## Crystals of space group Cm: screening for a target Young's modulus

Target for this search: a Young's modulus of 96.04 GPa, within 2.00 GPa, among 9 crystals of space group Cm. The candidates are calculated one by one with Stillinger-Weber in LAMMPS 22 Jul 2025.

For each candidate, the mean nearest-neighbour distance is available from earlier work and is summarised here.

| candidate | mean nearest-neighbour distance (Å) |
|---|---|
| Hg6TeSe2S3 | 2.5748 |
| ZnCd3HgS5 | 2.4570 |
| Cd7HgSe2S6 | 2.5363 |
| Cd5HgTe5S | 2.7090 |
| ZnCd3HgTe5 | 2.7397 |
| ZnCd6S7 | 2.4725 |
| Cd2Hg3Te3Se2 | 2.6815 |
| Hg5SeS4 | 2.5447 |
| ZnCd3HgSe5 | 2.5578 |

For crystals of space group Cm, previous results indicate that the Young's modulus is mostly lower when the mean nearest-neighbour distance is larger. This is used to order the candidates.

Starting with ZnCd3HgTe5, the result was 49.45 GPa. The result falls short of the target. The next candidate is therefore ZnCd6S7, whose mean nearest-neighbour distance is smaller at 2.4725 Å. Its result was 96.19 GPa. This identifies the crystal in question, and no further candidates were examined.